Finding a target band gap among crystals of space group Cm

In this part I wanted to find out which of 12 crystals of space group Cm has a band gap of 5.2 eV, within 0.2 eV. I calculated the band gap for one candidate at a time with HSE06@PBE in GPAW. The atomic positions and cell shapes come from a relaxation that I had done before with r2SCAN. The candidates and their known mean atomic mass are given in the following table.

| candidate | mean atomic mass (u) |
|---|---|
| Al2Ga2SiO8 | 26.88 |
| Mg2Zn2SiGeO8 | 29.15 |
| Si4SnC5 | 29.11 |
| CdPb3Te2Se2 | 143.39 |
| ZnIn2TeSe3 | 94.22 |
| Pb6TeSe3S2 | 139.32 |
| HfSnO4 | 60.20 |
| PbSb2S3O3 | 66.10 |
| Ge3PbTe4 | 116.94 |
| Y2Al3BN6 | 29.47 |
| Al6GaAs6N | 49.65 |
| CaMgMo2N6 | 34.03 |

My choice was guided by a trend in earlier results for crystals of space group Cm: those with a higher mean atomic mass mostly have a smaller band gap. For HfSnO4, the first candidate, I got a band gap of 4.4 eV. To bring the result up, I went to Y2Al3BN6, which has a lower mean atomic mass (29.47 u). Its result was 3.2 eV. The result for Y2Al3BN6 moved away from the target, against the rule of thumb, so the mean atomic mass is clearly not all that matters. I continued the search anyway. Because the result was too low, I looked for a lower mean atomic mass and chose Al2Ga2SiO8 at 26.88 u. I got 5.3 eV. This crystal matches the target of 5.2 eV within the tolerance, which ended my search.